A screen of crystals that contain phosphorus by bulk modulus

Among 10 crystals that contain phosphorus, one was sought with a bulk modulus of 147.84 GPa, within 5.00 GPa. The PET-OMAD-S calculations, run in UPET, took one candidate at a time. The mean nearest-neighbour distance of the candidates had been calculated before, and the values appear in the table below.

| candidate | structure | mean nearest-neighbour distance (Å) |
|---|---|---|
| Al5BPN5 | P3m1 | 1.852 |
| Al2Ga3As2P3 | Cm | 2.377 |
| In6SbAs3P2 | Cm | 2.598 |
| B4AsPN2 | P-42m | 1.753 |
| Al5In3Sb3As2P3 | Pm | 2.480 |
| Nb2PNO | P2/m | 2.158 |
| Ca2As5P | Cm | 2.529 |
| In4B2AsP5 | Cm | 2.180 |
| In4As3P | Pmm2 | 2.594 |
| In4As2PN | Cm | 2.387 |

Earlier results for crystals that contain phosphorus showed that those with a larger mean nearest-neighbour distance mostly had a lower bulk modulus, and this guided the choice. In4B2AsP5 was calculated first. Its bulk modulus came to 80.70 GPa. The value was too low, pointing to a smaller mean nearest-neighbour distance. The next candidate, Al5BPN5 with 1.852 Å, gave 179.01 GPa. The value was too high, pointing to a larger mean nearest-neighbour distance. The next candidate, Nb2PNO with 2.158 Å, gave 148.54 GPa. This crystal met the target, and the search ended there.